Finding the biaxial strain in the (001) plane that gives Ba5In4Te4S7 (Imm2) a wanted band gap

The task: find the biaxial strain in the (001) plane at which Ba5In4Te4S7 (Imm2) has a band gap of 1.224 eV, to within 0.020 eV. Each run is a revPBE+D3(BJ) calculation in CP2K. The structures used here come from an earlier relaxation with PBEsol, a different method. The choice is limited to -1, 0, +1 and +2 %, the only settings at which runs can be made.

At 0 %, the first result is 1.337 eV.
Too high. To learn which way to move, we run a second time at +2 % and get 1.104 eV.
A straight line through the last two runs reaches the target at about +1.0 %. The nearest available setting is +1 %, which gives 1.216 eV.
This is within the tolerance, so the search stops here.